### Setting the pressure for a given volume per atom of SnF4 (C2/c)

It is to be determined at which pressure a volume per atom of 11.065 Å³ ± 0.050 Å³ is obtained for SnF4 (C2/c). HSE06+D3 calculations are run in VASP for this. The runs are restricted to 0, 1, 2, 3 and 4 GPa.

The first run is made at 2 GPa, and 11.287 Å³ is obtained.

It is known that pressure lowers the volume per atom. With the current value too high, the search was therefore moved to 3 GPa, which gave 11.095 Å³.

The search ends at 3 GPa, where 11.095 Å³ is obtained, after two runs.